This part looks for a crystal among 8 crystals that contain gallium whose minimum direct gap is 1.76 eV, with a tolerance of 0.05 eV. Candidates are calculated one after the other with r2SCAN, using GPAW 26.7.0. A separate method, PBEsol, was used to relax the crystal structures before these calculations were made.

For every candidate, the mean atomic mass is already available, as shown below.

| candidate | structure | mean atomic mass (u) |
|---|---|---|
| AlGa5As2P4 | Cm | 54 |
| YAlGa2N4 | Pm | 39 |
| GaIn2P3 | Imm2 | 65 |
| GaIn2P3 | I-4m2 | 65 |
| AlGaIn2S5O | Cm | 50 |
| Al2GaSb2As | I-4m2 | 74 |
| AlGa3O6 | R3 | 33 |
| YGa4InN6 | P3m1 | 47 |

For crystals that contain gallium, previous calculations suggest that a higher mean atomic mass usually goes together with a smaller value of the minimum direct gap. The search made use of this trend. For the first candidate, GaIn2P3 (I-4m2), the calculated minimum direct gap is 1.29 eV. This is too low, so the next candidate has a lower mean atomic mass: AlGa5As2P4, with 54 u. It gives 1.79 eV. This is within the tolerance of the target, so this crystal is the one that was looked for.